The goal here is to find the strain along [110] under uniaxial stress at which Ba2Mn3As2O2 (I-4m2) has a volume per atom of 17.94 Å³, within 0.01 Å³. We answer this with PBEsol, using the unnamed plane-wave code. The runs can only be made at the following settings: -3, -2, -1 and 0 %.

The first run, at 0 %, gives 18.09 Å³. We know that stretching a crystal usually gives it more volume. With the current value too high, this points to −2 % as the next setting, which gives 17.94 Å³. With this result close enough to 17.94 Å³, the search ends after two runs.